### Tuning the mean nearest-neighbour distance of AlGa3O6 (R3) by varying the biaxial strain in the (0001) plane

The task is to find the biaxial strain in the (0001) plane at which AlGa3O6 (R3) has a mean nearest-neighbour distance of 1.934 Å, within 0.002 Å. For this, calculations are made with PBE+D3 in CP2K 2026.2. The choice of settings is limited, since a run can be set up only at -2, -1, 0, +1 and +2 %.

To begin with, a calculation is made at 0 %. It gives 1.922 Å. So far the result is too low. It is known that stretching a crystal usually moves its atoms apart. Accordingly, +2 % is tried next, and 1.945 Å is obtained.

A straight line through the last two runs reaches the target at about +1.0 %. The nearest setting available is +1 %, where 1.933 Å is obtained. The result is close enough to the target, 1.934 Å, and no further runs are needed. In total, three runs were made.